Finding a target maximum zone-centre phonon frequency without LO shift among crystals of space group P2/c

The question was which of 11 crystals of space group P2/c comes to a maximum zone-centre phonon frequency without LO shift of 452 cm⁻¹, within 10 cm⁻¹. I calculated the maximum zone-centre phonon frequency without LO shift one candidate at a time with PBEsol in the unnamed code.

The table below lists the bulk modulus of each candidate, taken from earlier calculations.

| candidate | bulk modulus (GPa) |
|---|---|
| YNbO4 | 161 |
| NbTlO4 | 143 |
| MgWSe4 | 57 |
| TaInO4 | 181 |
| NbBiO4 | 136 |
| ScTaO4 | 184 |
| MgWS4 | 67 |
| TaGaO4 | 212 |
| NbGaO4 | 205 |
| LaTaO4 | 147 |
| ScNbO4 | 175 |

For crystals of space group P2/c, earlier results show the bulk modulus and maximum zone-centre phonon frequency without LO shift mostly rise together: where the bulk modulus is higher, the maximum zone-centre phonon frequency without LO shift is mostly higher as well. That guided the choice.

For NbTlO4, the first one I calculated, the result was 756 cm⁻¹. Since the result was above the target, I moved to MgWSe4, with a lower bulk modulus of 57 GPa, and got 268 cm⁻¹. That is too low, so next I took a crystal with a higher bulk modulus: NbBiO4, whose bulk modulus is 136 GPa. It gave 730 cm⁻¹. To bring the value down, the next candidate needed a lower bulk modulus, so I took MgWS4 (67 GPa), which gave 448 cm⁻¹. That makes this crystal the one being looked for, and the search stops here.